We have 12 films that contain selenium and want one whose electron affinity is 4.95 eV, give or take 0.07 eV. The electron affinity is calculated with GPAW at the PBEsol+D3(BJ) level, one crystal at a time. Before these calculations, the crystal structures were relaxed with a different method, PBE.

Here is the band gap of each candidate, as found in earlier calculations.

| candidate | crystal structure | film | band gap (eV) |
|---|---|---|---|
| Cd2SeS(11-20) | P3m1 | 8.6 Å | 1.6 |
| ZnCdSeS(11-20) | P3m1 | 8.2 Å | 1.8 |
| InCuSe2(110) | I-42d | 8.3 Å | 0.6 |
| GaAgSe2(110) | I-42d | 8.6 Å | 1.3 |
| SnSe2(001) | Fd-3m | 8.3 Å | 0.3 |
| ZnBeSe2(110) | I-42d | 7.8 Å | 2.7 |
| Hg3TeSe2(110) | – | 7 Å, Se at the surface | 0.5 |
| CdSe(11-20) | NiAs type | 10.2 Å | 0.7 |
| Te5Se(100) | P2 | 5.8 Å | 0.5 |
| BiSeCl(010) | Pnma | 4.2 Å | 2.3 |
| MgZnSeS(11-20) | P3m1 | 10.1 Å | 2.4 |
| Cd3Te2Se(10-10) | – | 12 Å, Se at the surface | 1.0 |

Earlier results for films that contain selenium show that those with a larger band gap mostly have a smaller electron affinity. We use this to guide our choice. We start with ZnCdSeS(11-20), whose electron affinity comes out as 4.19 eV. That falls short of the target, so we choose a candidate with a smaller band gap, namely CdSe(11-20) at 0.7 eV. The calculation gives 4.95 eV. This is within the tolerance, so this crystal is the one we were looking for.